The question: which of 13 crystals of space group Amm2 that contain tin has a density of states near the Fermi level of 1.065 states/eV per atom, within 0.020 states/eV per atom? The density of states near the Fermi level is calculated with PBEsol in GPAW 26.7.0, for one candidate at a time. The structures were relaxed beforehand with PBE. The mean atomic mass is already known for every candidate. It is listed below.

| candidate | mean atomic mass (u) |
|---|---|
| Zn3AlPt3Sn | 116 |
| Zn3TlPt3Sn | 138 |
| Fe5NiGeSn | 66 |
| Ni2Cu3AgSn2 | 82 |
| Mn3CuAu2Sn2 | 107 |
| Zn3GaPt3Sn | 121 |
| Ni3Cu3Sn2 | 76 |
| Y2GaSn2As | 93 |
| Ag2AuSn | 133 |
| Mn5NiGeSn | 66 |
| Ti5NiGeSn | 61 |
| SiGe4Sn3 | 84 |
| Cu2AuSn | 111 |

For crystals of space group Amm2 that contain tin, earlier results link mean atomic mass and density of states near the Fermi level. Where the mean atomic mass is higher, the density of states near the Fermi level is mostly lower. That steers the search.

Our first choice is Cu2AuSn. The calculation gives 0.291 states/eV per atom.

Too low. The next candidate should have a lower mean atomic mass. We take Ti5NiGeSn (61 u), which gives 1.061 states/eV per atom.

This crystal meets the target of 1.065 states/eV per atom. The search is complete.